The search varies the pressure until the maximum zone-centre phonon frequency without LO shift of WSi2 (I4/mmm) matches 445.6 cm⁻¹ within 0.8 cm⁻¹, using rVV10 in VASP 6.6.1. Only the settings 0, 2, 4 and 6 GPa are available for this search.

Starting at 0 GPa, the calculation gives 429.7 cm⁻¹.

The first result, from a setting at the end of the range, lies below the target. The remaining settings all lie on one side, and the search picks 4 GPa from them. This run returns 440.6 cm⁻¹.

A straight line through the last two runs reaches the target at about 5.8 GPa. The nearest available setting is 6 GPa, and it gives 445.9 cm⁻¹.

This lies within the tolerance, so the search stops here.